Calculations with the unnamed code at the HSE06 level are applied to 13 crystals of space group P6_3/mmc, one at a time, to find a crystal whose bulk modulus is 85 GPa within 8 GPa.

Previous calculations have established the mean nearest-neighbour distance for each candidate, and the table that follows gathers these results.

```
candidate	mean nearest-neighbour distance (Å)
SrRhAs	2.71
MgWN2	2.12
LaZnSi	2.72
Fe3As	2.55
Ti2In	2.76
Nb2Al3Pt	2.61
Ta2Al3Ir	2.62
Al3Co	2.40
LuTaN2	2.25
ZnWN2	2.13
Al3Rh	2.49
Nb2Al3Ni	2.56
Ta2Al3Ni	2.57
```

The choice of candidates was guided by earlier results for crystals of space group P6_3/mmc, in which a larger mean nearest-neighbour distance is mostly accompanied by a lower bulk modulus. Beginning with Al3Rh, one obtains a bulk modulus of 150 GPa. The value lies above the target, which points to a candidate whose mean nearest-neighbour distance is larger. For SrRhAs, with 2.71 Å, the result is 80 GPa. The crystal thus satisfies the requirement, and the search concluded after two runs.